We determine the biaxial strain in the (100) plane at which the mean nearest-neighbour distance of Mg2GeSnO6 (Cm) reaches 1.861 Å to within 0.001 Å, using rigid-ion Morse calculations in LAMMPS 22 Jul 2025. No settings other than -1.6, -0.8, 0, +0.8 and +1.6 % were included in the calculations.

A first run is performed at 0 % and gives 1.870 Å. The present value is too high. Because stretching a crystal usually moves its atoms apart, the appropriate next setting is −1.6 %, and this yields 1.861 Å. Agreement with 1.861 Å is thus achieved within the tolerance, concluding the search after two runs.